# Search for the pressure that gives Ga3InSb4 (R3m) a target volume per atom

The question is at which pressure the volume per atom of Ga3InSb4 (R3m) reaches 28.08 Å³, within 0.30 Å³. Calculations with vdW-DF-C09 in SIESTA answer it. Only the settings 0, 2, 4 and 8 GPa are available for runs.

At 0 GPa, the first run gives 30.72 Å³.

Status: the value is too high. Known relation: pressure lowers the volume per atom. Next setting: 2 GPa. Result: 29.58 Å³.

Drawing a straight line through the last two runs puts the target at about 4.6 GPa. The run is made at 4 GPa, as close as possible. It gives 28.62 Å³.

The direction was right. The step was too short. A run at 8 GPa follows and gives 27.10 Å³.

Between 4 GPa and 8 GPa there is no further setting. Their results enclose the target of 28.08 Å³. Each result is outside the tolerance. The nearest is 4 GPa. It gives 28.62 Å³. The target would be reached at about 5.4 GPa on a straight line.